Which of 10 crystals of space group Cm that contain selenium has a band gap of 0.600 eV, within 0.040 eV? We calculate the band gap for one candidate at a time with PBE in GPAW 26.7.0. The formation energy of every candidate is already known from earlier calculations. The table below collects these values.

```
candidate	formation energy (eV/atom)
ZnCdSeS	-0.688
Zn2Cd3TeSe4	-0.609
Cu2As2TeSe2S3	-0.008
Sb4Te5Se	-0.141
Ag2As2TeSe2S3	0.007
Zn2Hg3Te4Se	-0.313
Cd8Te3Se5	-0.555
Mg4Cd2Te3Se2S	-0.877
Cd6Se5S	-0.631
Au2As2TeSe2S3	0.034
```

Among crystals of space group Cm that contain selenium, earlier results indicate that the formation energy and the band gap tend to move in opposite directions. This is used to guide the choice.

1. Starting with Sb4Te5Se, the calculation gives 0.270 eV.
2. With the result below the target, we try Zn2Hg3Te4Se, whose formation energy of −0.313 eV/atom is lower. Its result is 0.000 eV.
3. Contrary to expectation, Zn2Hg3Te4Se takes us further from the target. The formation energy is evidently not the whole story, and the search continues. Since the result is below the target, the next candidate should have a lower formation energy. We pick ZnCdSeS (−0.688 eV/atom), which gives 0.986 eV.
4. A linear estimate from the last two results points to a formation energy near −0.541 eV/atom. The nearest remaining candidate is Cd8Te3Se5, at −0.555 eV/atom, which yields 0.436 eV.
5. A straight line through the last two results puts the target at a formation energy of about −0.595 eV/atom. Of the remaining candidates, Zn2Cd3TeSe4 (−0.609 eV/atom) comes closest, and it gives 0.582 eV.

The result of 0.582 eV for Zn2Cd3TeSe4 is close enough to 0.600 eV, so we stop here after five runs.